The objective is to find, among 9 crystals of three elements, a crystal whose minimum direct gap is 2.40 eV within 0.20 eV. Each candidate is calculated separately with HISS+SOC in the unnamed code. Earlier calculations provide the volume per atom for each candidate. These values are given in the following table.

| candidate | volume per atom (Å³) |
|---|---|
| GaInTe2 (I4/mcm) | 30.6 |
| MgGeP2 (I-42d) | 21.7 |
| BaW2O6 (C2/m) | 14.9 |
| PbSeS (P4/mbm) | 25.1 |
| MgAs2O6 (C2/m) | 12.3 |
| AlIn3As4 (P3m1) | 26.5 |
| MgNb2O6 (C2/m) | 12.2 |
| SiSn3O8 (Cmmm) | 10.6 |
| GeSn3O8 (Cmmm) | 11.1 |

Earlier results for crystals of three elements show that those with a larger volume per atom mostly have a smaller minimum direct gap. This guides the choice of the next candidate.

The initial candidate is SiSn3O8, which gives 4.80 eV. To lower the result, the next crystal has a larger volume per atom: MgGeP2, at 21.7 Å³. Its calculation gives 2.35 eV. This crystal meets the target of 2.40 eV within the tolerance and is the one sought.